**Finding the strain along [100] under uniaxial stress that gives CoBiTe (P2/m) a chosen density**

The density of CoBiTe (P2/m) is to be brought to 9.615 g/cm³, within 0.008 g/cm³, by a suitable choice of strain along [100] under uniaxial stress. The calculations use PBE in VASP. For this question the available settings are -1.2, 0, +1.2 and +2.4 %. No other values can be computed.

A first run is made at +1.2 %. It gives 9.591 g/cm³. Here the value is too low, and stretching a crystal usually lowers its density. This points to 0 % as the next setting, which yields 9.632 g/cm³. The target of 9.615 g/cm³ falls between the results for 0 % and +1.2 %, which are adjacent settings, and neither result is close enough. Of the two, 0 % comes nearest with 9.632 g/cm³. Interpolating linearly, the target would be met at roughly +0.5 %.